The target is a Debye temperature of 363.2 K, within 9.0 K. The candidates are 17 crystals that contain iron. They are calculated one after the other with PET-OMat-S in UPET 0.3.1.

Already known for all candidates is the mean atomic mass, listed here:

| candidate | structure | mean atomic mass (u) |
|---|---|---|
| FeCo4Ni3 | P-4m2 | 58 |
| HfMn3Fe3Si6 | P2 | 52 |
| MgZnFeNi | Pmm2 | 51 |
| FeSeS | P2/m | 56 |
| MnFe2Pd3 | P2/m | 81 |
| VFeNi3Pt3 | P-4m2 | 109 |
| MnFeNi5Pd | Pmm2 | 64 |
| FeCoSiGe | P4mm | 54 |
| MnFePt6 | P4/mmm | 160 |
| FeCoP | P-62m | 49 |
| FeCo3Ni2 | P3m1 | 58 |
| FeNiCu5Pt | Amm2 | 78 |
| MnFe2Ni8Pd | P4mm | 62 |
| La2AlFeO6 | C2/m | 46 |
| FeRuSb4 | P2_12_12 | 107 |
| MnFe2Ni5Pd4 | P4mm | 74 |
| Fe4TeS7 | R3 | 48 |

Earlier work on crystals that contain iron links mean atomic mass to Debye temperature. A higher mean atomic mass mostly comes with a lower Debye temperature. The choice of candidates follows this.

First comes MnFe2Ni8Pd. The calculated Debye temperature is 462.4 K. The result is above the target, so we pick a crystal with a higher mean atomic mass. This is MnFe2Pd3, with 81 u. It yields 362.2 K. The result matches the target within the tolerance. The search ends with this crystal after two runs.